## Adjusting pressure to reach a chosen lattice parameter c in Nb2WS6 (P-6m2)

The aim of this search is to find the pressure at which the lattice parameter c of Nb2WS6 (P-6m2) reaches 18.310 Å, within 0.020 Å. Each setting is checked by a calculation with rev-vdW-DF2 in VASP. Calculations are limited to a fixed set of settings, namely 0, 0.5, 1, 1.5 and 2 GPa.

Starting at 0 GPa, the workflow obtains 18.660 Å. The latest result is too high. The next setting is taken from the side indicated by the fact that pressure usually shortens the lattice parameters, so the search proceeds to 0.5 GPa, where the value is 18.507 Å. Drawing a straight line through the two most recent results puts the target near 1.14 GPa, so the next run uses the closest available setting, 1 GPa, and obtains 18.376 Å. The value approached the target but did not reach it, so the next run is made further along, at 1.5 GPa, giving 18.263 Å. The search ends without a setting that satisfies the tolerance. Its best result comes from 1.5 GPa, at 18.263 Å. Since the target of 18.310 Å falls between the values for the adjacent settings 1 GPa and 1.5 GPa, a linear estimate between them puts the matching setting near 1.29 GPa.